The question is which of 15 crystals of space group Pm has a mean nearest-neighbour distance of 2.449 Å, within 0.010 Å. The mean nearest-neighbour distance is calculated with PBE+D3(BJ) in GPAW 26.7.0, one candidate at a time.

The mean atomic mass is available for all candidates. The table shows it.

```json
[
  {"candidate": "AlGaIn2P4", "mean atomic mass (u)": 56.28},
  {"candidate": "TaInSe2S2", "mean atomic mass (u)": 86.31},
  {"candidate": "W2Mo2Te7S", "mean atomic mass (u)": 123.74},
  {"candidate": "Ga2BiSbTe6", "mean atomic mass (u)": 123.58},
  {"candidate": "ZrSn3Se5S3", "mean atomic mass (u)": 78.20},
  {"candidate": "Ti2W2Se5S3", "mean atomic mass (u)": 79.54},
  {"candidate": "Ta4Se5S3", "mean atomic mass (u)": 101.24},
  {"candidate": "SnPb3O4", "mean atomic mass (u)": 100.54},
  {"candidate": "NbW3SeS7", "mean atomic mass (u)": 78.98},
  {"candidate": "Zr2Hf2Te3Se5", "mean atomic mass (u)": 109.76},
  {"candidate": "GaInTeSe", "mean atomic mass (u)": 97.78},
  {"candidate": "Ti2IBr2Cl3", "mean atomic mass (u)": 61.10},
  {"candidate": "NbAlAs2Br2", "mean atomic mass (u)": 71.59},
  {"candidate": "Ta2Mo2Se3S5", "mean atomic mass (u)": 79.25},
  {"candidate": "TaNbPt2Se7S", "mean atomic mass (u)": 104.07}
]
```

Among crystals of space group Pm, a higher mean atomic mass mostly goes with a larger mean nearest-neighbour distance. Earlier results show this. The search uses it as a guide.

1. First, GaInTeSe is tried. Its mean nearest-neighbour distance is 2.588 Å.
2. The value lies above the target. So the next candidate should have a lower mean atomic mass. NbW3SeS7 is chosen, at 78.98 u. Its result is 2.422 Å.
3. A straight line through the last two results puts the target at a mean atomic mass of about 82.04 u. Among those left, Ti2W2Se5S3 comes nearest, at 79.54 u. It gives 2.461 Å.
4. Too high. The next pick is Ta2Mo2Se3S5, whose mean atomic mass is lower, at 79.25 u. It gives 2.453 Å.

Ta2Mo2Se3S5 meets the target with 2.453 Å. The search took four runs.